Calculations with r2SCAN, run in the unnamed plane-wave code, were set up to find the share of W replaced by Mo at which the density of WO3 (P4/ncc) reached 5.10 g/cm³, give or take 0.10 g/cm³. Only a fixed set of settings was available for the simulations: 0, 25, 50, 75 and 100 %.

The initial run was made at 0 % and gave 7.11 g/cm³. An extreme setting opened the search and produced a value above the target. The next step therefore went the only way left, to 25 %, where the result was 6.43 g/cm³. A straight line through the last two runs reached the target at about 74 %. The nearest available setting was 75 %, which gave 5.07 g/cm³. This matched 5.10 g/cm³ closely enough, and the search was complete.

For reference, the runs appear below in the sequence in which they were performed.

| share replaced (%) | density (g/cm³) |
|---|---|
| 0 | 7.11 |
| 25 | 6.43 |
| 75 | 5.07 |